# Tuning the minimum direct gap of HfO2 (I4_1/amd) by thickness of a film with (001) faces

The target was a minimum direct gap of 3.963 eV for HfO2 (I4_1/amd), with a tolerance of 0.020 eV, and the setting to find was the thickness of a film with (001) faces. All runs used PBE in CP2K. I was limited to runs at 5.3, 7.9, 10.6 and 13.2 Å, so no intermediate settings were tried.

I started at 7.9 Å, which gave 3.709 eV. This was too low. With only one result I could not tell which way to move, so the second run was at 10.6 Å, giving 3.603 eV. That moved away from the target, so I went to the other side, to 5.3 Å, which gave 3.970 eV. Since that was close enough to 3.963 eV, no further runs were needed.